Which of these 14 crystals of space group P-3m1 has a maximum zone-centre phonon frequency without LO shift of 256.82 cm⁻¹, within 10.00 cm⁻¹? We'll check them one by one, using optB88-vdW in CP2K 2026.2. Here's the mean atomic mass of each candidate. That part is known already.

| candidate | mean atomic mass (u) |
|---|---|
| NbSnS4 | 56.64 |
| Zr3HfSe8 | 90.33 |
| GeSn2Te2Se | 107.37 |
| ZrHfSe4 | 97.60 |
| ZrSeS | 67.42 |
| TiTaN2 | 64.21 |
| CaLa2Sc | 90.71 |
| HfSnSe4 | 102.18 |
| PtSnS4 | 73.67 |
| Al2Ge2Te5 | 93.02 |
| GaInS2 | 62.17 |
| Al3Pd2 | 58.76 |
| Y2Ge2Te5 | 106.79 |
| ZrTaN2 | 75.05 |

In crystals of space group P-3m1, earlier results link the two the other way round. A higher mean atomic mass mostly means a lower maximum zone-centre phonon frequency without LO shift. We let that steer the choice. We start with HfSnSe4. Its maximum zone-centre phonon frequency without LO shift comes out at 245.49 cm⁻¹. Below target. Next is ZrHfSe4, whose mean atomic mass is lower, at 97.60 u. We get 254.41 cm⁻¹. That is close enough to 256.82 cm⁻¹. We are done after two runs.